The aim is to find, among 8 crystals that contain silicon, one whose effective electron mass is 0.50 mₑ to within 0.08 mₑ. Each candidate is calculated in turn with r2SCAN, using VASP 6.6.1.

Below is the band gap of each candidate, as found in earlier calculations.

| candidate | structure | band gap (eV) |
|---|---|---|
| ZrHf2SiO8 | P2 | 4.23 |
| Si7GeSn2 | Cm | 0.47 |
| Ti2SiGeO8 | Immm | 1.63 |
| Zn2SiGeN4 | P2_1 | 3.18 |
| TiSiO4 | Pmn2_1 | 2.03 |
| CuSiPS | R3m | 0.36 |
| LuScSi2O7 | C2/c | 4.99 |
| ZrHf5Si2O16 | I-4m2 | 4.49 |

To pick the next candidate, it helps that in earlier results for crystals that contain silicon, those with a larger band gap mostly had a larger effective electron mass.

We start with LuScSi2O7, which gives an effective electron mass of 2.90 mₑ.

The result is too high, so the next band gap should be smaller. Si7GeSn2 has 0.47 eV. It gives 0.28 mₑ.

Too low a value calls for a larger band gap. The candidate TiSiO4, with 2.03 eV, is calculated next and gives 1.24 mₑ.

The value lies above the target, and Ti2SiGeO8, whose band gap of 1.63 eV is smaller, is tried next. The result is 0.75 mₑ.

The search stops here without a match. Going by the results so far and the rule that guided the search, the crystal we are after should have a band gap between 0.47 eV and 1.63 eV, but none of the candidates not yet tried falls in that range. The closest result came from Si7GeSn2, at 0.28 mₑ. This took four runs in total.